From 10 crystals that contain cadmium, a crystal is to be identified whose elastic constant C12 is 17.3 GPa, within 2.0 GPa. The elastic constant C12 is obtained one candidate at a time from PET-MAD-S 1.6 calculations in UPET 0.3.1.

The values of volume per atom from earlier calculations are collected in the following table.

| candidate | structure | volume per atom (Å³) |
|---|---|---|
| K2ZnCdSb2 | P-6m2 | 32.783 |
| ZnCd2S3 | I-4m2 | 23.283 |
| Cd3SeS2 | I-4m2 | 26.464 |
| Cd5TeSe2S2 | I4mm | 23.162 |
| CdSn2As2 | R-3m | 24.769 |
| CdGePbSe4 | I-4 | 31.972 |
| Zn4CdTe2S3 | R3m | 24.184 |
| Y3CdN | Pm-3m | 22.216 |
| Ca4Li2CdAg | R-3m | 27.646 |
| MgCdPb2O6 | R3 | 13.086 |

Among crystals that contain cadmium, the elastic constant C12 has in earlier results mostly fallen as the volume per atom rises, and the search is guided accordingly.

The search begins with MgCdPb2O6. Its elastic constant C12 is calculated to be 126.2 GPa. Since the value is too high, a candidate with a larger volume per atom is chosen, namely CdGePbSe4 (31.972 Å³). The calculation gives 16.1 GPa. The target is reached with CdGePbSe4, whose result is 16.1 GPa. This required two runs.